## Search over biaxial strain in the (0001) plane for the density of CuS (P6_3mc)

Task: find the biaxial strain in the (0001) plane at which the density of CuS (P6_3mc) reaches 4.70 g/cm³, within 0.01 g/cm³. Calculations with r2SCAN in the unnamed code. Runs are available only at -2.4, -1.2, 0, +1.2 and +2.4 %.

The first calculation, at 0 %, gives 4.60 g/cm³.

The result is too low, and stretching a crystal usually lowers its density. That points to −1.2 %, which was run next and gives 4.66 g/cm³.

A line through the last two results gives about −2.0 %. Nearest setting is −2.4 %, result 4.71 g/cm³.

That meets the tolerance. No further runs needed.